# Setting pressure to reach a chosen density in MgAg (CsCl type)

For MgAg (CsCl type), the question is which pressure yields a density of 6.542 g/cm³, within 0.060 g/cm³. The answer is sought through PET-OMat-S calculations performed with UPET. Calculations are available only at the following settings: 0, 4, 8, 12 and 16 GPa.

The run at 0 GPa returns 5.923 g/cm³. At this stage the result is too low. It is known that pressure raises the density. The search therefore moves to 4 GPa, where the value is 6.268 g/cm³. The straight line through the previous two results meets the target at about 7.2 GPa. Taking the nearest available setting, 8 GPa, the value obtained is 6.556 g/cm³. With this result inside the tolerance, the search stops.